### Determination of the biaxial strain in the (001) plane at which Si (diamond) attains a specified mean nearest-neighbour distance

Calculations with PET-OMat-S, carried out in UPET, were used to determine the biaxial strain in the (001) plane at which the mean nearest-neighbour distance of Si (diamond) equals 2.354 Å within 0.002 Å. Results exist for the settings -3.6, -2.4, -1.2 and 0 % only. Intermediate settings were not computed.

Starting at 0 %, the value obtained is 2.367 Å. As stretching a crystal usually moves its atoms apart, and the value obtained so far was too high, the search continued with -2.4 %. The result was 2.343 Å.

On a straight line through the last two results, the target lies at approximately -1.3 %. At -1.2 %, the closest available setting, the value is 2.355 Å. The result is close enough to 2.354 Å, so no further runs are needed. The search took three runs.